**Li2S (antifluorite): shear strain between [110] and [001] required for a given minimum optical phonon frequency**

Task: find the shear strain between [110] and [001] at which the minimum optical phonon frequency of Li2S (antifluorite) reaches 308.43 cm⁻¹, within 1.00 cm⁻¹. Calculations use PET-OMAD-S in UPET. The available settings are limited to 0, +1.5, +3 and +4.5 %, and no runs are possible in between.

The first run, at 0 %, gives 331.22 cm⁻¹. With +3 %, the next run gives 316.55 cm⁻¹. This follows from the first run, which used the outermost setting and returned a value that was too high, so only one side of the range was left to search. By a linear estimate the target lies at about +4.7 %. The nearest setting, +4.5 %, is run next and gives 308.87 cm⁻¹. This agrees with the target within tolerance, which ends the search.